**Matching a set defect formation energy within a group of oxygen interstitials in crystals that contain germanium**

There are 11 oxygen interstitials in crystals that contain germanium to choose from. We look for one with a defect formation energy of -1.47 eV, within 0.20 eV. The defect formation energy is calculated with PBEsol in GPAW 26.7.0, one candidate at a time.

We start from known values. The table shows the maximum shift of a host atom of each candidate, taken from earlier calculations.

\begin{tabular}{lrrr}
\hline
candidate & crystal structure & defect & max. shift of a host atom (Å) \\
\hline
SiGeO4 & C222\_1 & O interstitial, cell of 25 atoms & 0.9 \\
Si3Ge3N8 & Imm2 & O interstitial, cell of 29 atoms & 0.5 \\
Ge3TeSeS & Cm & O interstitial, cell of 25 atoms & 0.6 \\
Si3GeO8 & Pmmm & O interstitial, cell of 37 atoms & 0.7 \\
Ge7Sn & P3m1 & O interstitial, cell of 33 atoms & 0.4 \\
Si3Ge5 & P3m1 & O interstitial, cell of 49 atoms & 0.6 \\
ZnGeN2 & R3m & O interstitial, −0.8\% biaxial strain in the (0001) plane, cell of 29 atoms & 0.6 \\
GeO2 & P3\_221 & O interstitial, cell of 28 atoms & 0.5 \\
Ge6TeSe2S3 & P3m1 & O interstitial, cell of 37 atoms & 0.7 \\
SiGe3 & P3m1 & O interstitial, cell of 33 atoms & 0.4 \\
Ge & P6\_3/mmc & O interstitial, +1.2\% biaxial strain in the (0001) plane, cell of 37 atoms & 0.4 \\
\hline
\end{tabular}

Earlier data on oxygen interstitials in crystals that contain germanium help here. In these, the defect formation energy is mostly higher where the maximum shift of a host atom is larger. This tells us which candidate to try. We start with the O interstitial in SiGeO4. The result is 1.74 eV. This is too high. So we pick a crystal with a smaller maximum shift of a host atom: the O interstitial in Si3GeO8, with 0.7 Å. It gives 4.29 eV. With the O interstitial in Si3GeO8, the result moved in the wrong direction. The rule of thumb failed here. Other factors besides the maximum shift of a host atom must matter. The search goes on. We are above the target. Next is the O interstitial in Ge7Sn, with a smaller maximum shift of a host atom of 0.4 Å. Its result is -1.54 eV. The result is close enough to the target. This crystal is the answer.